On the strain along [110] under uniaxial stress required for a prescribed transverse strain of Ba2MnNiO6 (P4/mmm)

At which strain along [110] under uniaxial stress does the transverse strain of Ba2MnNiO6 (P4/mmm) attain -0.30 %, within a tolerance of 0.03 %? This question is addressed by PET-OMat-S calculations in UPET. The available runs are restricted to settings of -1, -0.5, +0.5 and +1 %.

A first calculation is made at -0.5 %, giving 0.15 %. The value obtained so far is too high. Since a crystal that is stretched in one direction usually shrinks across it, the next run used +0.5 %, which gave -0.16 %.

A straight line through the last two runs reaches the target at approximately +0.95 %. The nearest available setting, +1 %, gives -0.30 %. The target is thus met at +1 %, where the value is -0.30 %. In total, three runs were needed.